We looked among 12 sodium-doped crystals for one whose maximum gap near the Fermi level came to 2.90 eV, within 0.10 eV, calculating one candidate after another with r2SCAN in the unnamed plane-wave code.

Earlier calculations had already given the distance to the site's neighbours of each candidate, as listed below.

| candidate | crystal structure | defect | mean distance to neighbours (Å) |
|---|---|---|---|
| AlN | wurtzite | Na-doped, cell of 48 atoms | 2.1956 |
| SnPb5Te4S2 | Pm | Na-doped, cell of 24 atoms | 3.1470 |
| SrSiO3 | cubic perovskite | Na-doped, cell of 40 atoms | 2.5708 |
| KPd2O3 | R-3m | Na-doped, cell of 48 atoms | 2.6347 |
| SrO2 | Cmcm | Na-doped, cell of 48 atoms | 2.5497 |
| BiFeO3 | R3c | Na-doped, cell of 40 atoms | 2.2310 |
| LiInTe2 | I-42d | Na-doped, cell of 32 atoms | 2.9685 |
| Pb5Te3Se2 | R-3m | Na-doped, cell of 30 atoms | 3.1223 |
| CaMgZn4As4 | P2/m | Na-doped, cell of 40 atoms | 2.9755 |
| K2NbSbO6 | Pmm2 | Na-doped, cell of 40 atoms | 2.7893 |
| SiN2 | Pa-3 | Na-doped, cell of 48 atoms | 2.1227 |
| Mg2AlAgS4 | I-42m | Na-doped, cell of 40 atoms | 2.6530 |

Previous calculations on sodium-doped crystals had shown a tendency for the maximum gap near the Fermi level to be smaller when the distance to the site's neighbours was larger. That tendency guided which candidate came next.

Na-doped K2NbSbO6 was calculated first. Its maximum gap near the Fermi level came to 1.44 eV. That was too low, so the next candidate had a smaller distance to the site's neighbours: Na-doped SrO2, with 2.5497 Å. It gave 2.86 eV. That was close enough to 2.90 eV, so this crystal was the one the search had been looking for. It took two runs.